Search over biaxial strain in the (100) plane for a target band gap in SiGeN2O (P2_1)

Calculations with revPBE+D3(BJ)-ATM in the unnamed code were run to find the biaxial strain in the (100) plane that brings the band gap of SiGeN2O (P2_1) to 3.665 eV, within 0.009 eV. At present, runs can be set up at -0.75, 0, +0.75 and +1.5 % only.

The first run, at 0 %, gives 3.795 eV. Since the value is too high and the direction is not yet known, a second run follows at −0.75 %, giving 3.836 eV. The last step went the wrong way, so the next run is at +1.5 %, on the other side. It gives 3.663 eV. Since the result falls within the tolerance of the target, the search ends. An interpolation between the runs places exactly 3.665 eV at about +1.477 %.